## Elastic constant C13 among crystals of three elements

The target is an elastic constant C13 of 156.7 GPa, within 5.0 GPa. The candidates are 13 crystals of three elements. They are calculated one after the other with PBEsol in VASP. Below are the candidates with their mean nearest-neighbour distance, taken from earlier calculations.

```
candidate          mean nearest-neighbour distance (Å)
CaHg2Sb2 (P-3m1)                                2.9241
In2Ni3Sb (P6/mmm)                               2.6003
Co2AgMo (P4/mmm)                                2.5695
Sc3C2Br (P-3m1)                                 2.3627
YAsO3 (R3m)                                     1.8887
CaAl2S4 (I-4)                                   2.3346
Hg5Se4S (R3m)                                   2.6261
GaIn2N3 (I4/mmm)                                2.1723
Ca2BiI (P3m1)                                   3.1141
MgZnTe2 (R3m)                                   2.6707
AlIn2N3 (P6_3mc)                                2.0173
MgSiN2 (I-42d)                                  1.8397
ZnPdF6 (R-3)                                    1.9338
```

Earlier results for crystals of three elements show that a larger mean nearest-neighbour distance mostly goes with a lower elastic constant C13. This guides the choice among these candidates.

The first candidate is MgZnTe2. Its elastic constant C13 comes out at 27.4 GPa. The result is below the target, so we pick a crystal with a smaller mean nearest-neighbour distance. This is MgSiN2, with 1.8397 Å. It yields 156.9 GPa. This crystal meets the target. No further candidates are needed.